Finding the biaxial strain in the (0001) plane that gives AlGa2N3 (P3m1) a chosen minimum direct gap

Our target is a minimum direct gap of 3.734 eV for AlGa2N3 (P3m1), within 0.020 eV. We vary the biaxial strain in the (0001) plane and calculate each setting with GLLB-SC in GPAW 26.7.0. The structures come from an earlier relaxation with PBEsol. Runs are available at -1, 0, +1 and +2 % and at no other setting, so the answer must be one of these.

We begin at 0 %, which gives 3.840 eV.

Too high. With only one run we lack a direction, so we calculate at +2 % and find 3.493 eV.

A straight line through the last two runs reaches the target at about +0.6 %. The nearest available setting is +1 %, which gives 3.738 eV.

This result meets the target within the tolerance, and the search ends.

We now collect the runs above in one table, keeping the order in which they ran.

```
strain (%)  minimum direct gap (eV)
0                             3.840
2                             3.493
1                             3.738
```